# Selecting from crystals of three elements a crystal with a chosen minimum direct gap

We now seek, among 13 crystals of three elements, a crystal with a minimum direct gap of 5.252 eV, allowing 0.200 eV. The minimum direct gap is obtained with PBE in GPAW 26.7.0 with local orbitals for one candidate after another. All crystal structures were first relaxed with a different method, namely PBEsol, and then used in these calculations.

For every candidate the mean atomic mass is already known, and the table below lists it.

<table>
<tr><th>candidate</th><th>mean atomic mass (u)</th></tr>
<tr><td>TiSi2O6 (C222)</td><td>22.23</td></tr>
<tr><td>MgZnO2 (Pmn2_1)</td><td>30.42</td></tr>
<tr><td>NaInSe2 (R-3m)</td><td>73.94</td></tr>
<tr><td>Hf2TiO6 (I4/mmm)</td><td>55.65</td></tr>
<tr><td>Li4SiO4 (P-1)</td><td>13.32</td></tr>
<tr><td>CaCS3 (R-3c)</td><td>29.65</td></tr>
<tr><td>Al4AsP3 (P-4m2)</td><td>34.47</td></tr>
<tr><td>ZnCdSe2 (P3m1)</td><td>83.93</td></tr>
<tr><td>LiBeAs (P4/nmm)</td><td>30.29</td></tr>
<tr><td>AgBiF4 (Cmmm)</td><td>65.47</td></tr>
<tr><td>Al2AsP (P3m1)</td><td>39.96</td></tr>
<tr><td>ZnCdTe2 (P3m1)</td><td>108.25</td></tr>
<tr><td>HfSi2O6 (C222)</td><td>36.74</td></tr>
</table>

Within crystals of three elements, earlier results show a higher mean atomic mass mostly paired with a smaller minimum direct gap, and this is what guides the choice here. We begin with Al2AsP and obtain 1.961 eV. Too low. Following the rule of thumb, we choose TiSi2O6, whose mean atomic mass of 22.23 u is lower, and find 4.130 eV. Since the value is too low, the next candidate is Li4SiO4, with a lower mean atomic mass of 13.32 u. Its result is 5.295 eV. With this, the crystal that matches the target of 5.252 eV has been found.